Finding a crystal with a chosen effective hole mass among crystals that contain nitrogen

The question is which of 12 crystals that contain nitrogen has an effective hole mass of 0.7 mₑ, within 0.1 mₑ. The effective hole mass is calculated with r2SCAN in VASP 6.6.1, one candidate at a time. The band gap of every candidate is available from previous calculations, listed below.

| candidate | structure | band gap (eV) |
|---|---|---|
| Li5GaTeN2 | P4/mmm | 0.86 |
| Sc4InN5 | I4/m | 1.32 |
| Y2In3BN6 | Cm | 0.89 |
| Y2Sc4AlIn3N10 | C2 | 1.64 |
| Si3Ge3N8 | Pm | 3.87 |
| NaSbN2 | R-3m | 2.18 |
| Sc4AlN5 | I4/m | 0.68 |
| Ca2AuN | Heusler | 0.47 |
| Sc5AlN6 | P2/m | 0.54 |
| Sc3Al2GaN6 | Amm2 | 1.98 |
| Si2N2O | Cmc2_1 | 5.63 |
| Ca3MgC4N8 | R-3m | 4.00 |

Earlier results for crystals that contain nitrogen show that those with a larger band gap mostly have a larger effective hole mass. That is a useful guide when choosing the next candidate.

The calculation for Si3Ge3N8, the first candidate, gives 1.3 mₑ. To bring the value down, the next candidate needs a smaller band gap. That is NaSbN2, with 2.18 eV, which gives 1.8 mₑ. That goes against the rule of thumb: NaSbN2 is further from the target, so the band gap alone doesn't decide it. To bring the value down, the next candidate needs a smaller band gap. That is Sc5AlN6, with 0.54 eV, which gives 0.4 mₑ. The linear estimate through the last two runs is a band gap near 0.89 eV. The best match left is Y2In3BN6, with 0.89 eV, giving 1.2 mₑ. A linear estimate from the last two results suggests a band gap of about 0.67 eV. Among those left, Sc4AlN5 is closest with 0.68 eV. Its result is 0.4 mₑ. The result is below the target, so I moved to a crystal with a larger band gap, namely Li5GaTeN2 (0.86 eV). That gives 0.7 mₑ. So this crystal is the one, found after six runs.